We want to find the share of C replaced by Si at which C (diamond) has a Debye temperature of 2261 K, within 90 K. The runs are done with Tersoff, using LAMMPS 22 Jul 2025. The calculations are limited to a fixed set of settings, namely 0, 12.5, 50, 87.5 and 100 %, and no values in between are available.

A first run at 100 % yields 603 K. The first run used a setting at one end of the available range, and its value came out too low. Only settings on one side remain, so the next run uses 50 %. It gives 1130 K. We are closer, though not yet there. Continuing to 0 %, we find 2317 K. This is within the tolerance, and the search is complete after three runs. For exactly 2261 K, interpolation between the runs gives a setting of about 2.4 %.